Tuning the Poisson's ratio of CdSe (wurtzite) by pressure

Question: at which pressure does the Poisson's ratio of CdSe (wurtzite) reach 0.398, within 0.004? Calculations with PBEsol in VASP 6.6.1 answer it. The set of possible settings is fixed. It consists of 0, 2, 4 and 6 GPa.

A first calculation at 6 GPa yields 0.445. A value that is too high at an end setting leaves one direction open. The search takes that direction. 4 GPa gives 0.422. A straight line through the last two runs reaches the target at about 1.9 GPa. The nearest available setting is 2 GPa. It gives 0.400. That meets the tolerance, and the search stops after three runs.